### Screening crystals of three elements for a target mean nearest-neighbour distance

Which of 15 crystals of three elements reaches a mean nearest-neighbour distance of 1.6476 Å, within 0.0500 Å? We compute candidates one by one using r2SCAN in VASP.

Known beforehand for all candidates, the mean atomic mass is:

```
candidate	structure	mean atomic mass (u)
MgHg3O4	Pm	86.3
VCu3Se4	I-42m	69.7
Mg3WO6	R-3	35.3
AlB2N3	P-4m2	15.1
ScAgSe2	P2_12_12_1	77.7
Nb4CoSi	P4/mcc	76.4
YAgO2	R-3m	57.2
Fe3Co2Ni	P-3m1	57.3
Ta6SiSn	Pm-3	154.1
HfTiB4	P6/mmm	44.9
LiAlTe2	R3m	72.3
Al2SiO5	Pnma	20.3
SrCd2Ge2	I4/mmm	91.5
Li8PtO6	R-3	23.1
MgPbS2	P4/mmm	73.9
```

Within crystals of three elements, earlier results show that a higher mean atomic mass mostly means a larger mean nearest-neighbour distance. The search relies on this rule for these crystals only. We start with MgPbS2 and get 2.8337 Å. Since the value is too high, we try AlB2N3, which has a lower mean atomic mass (15.1 u). Result: 1.6629 Å. The result meets the target of 1.6476 Å, so this crystal is the answer.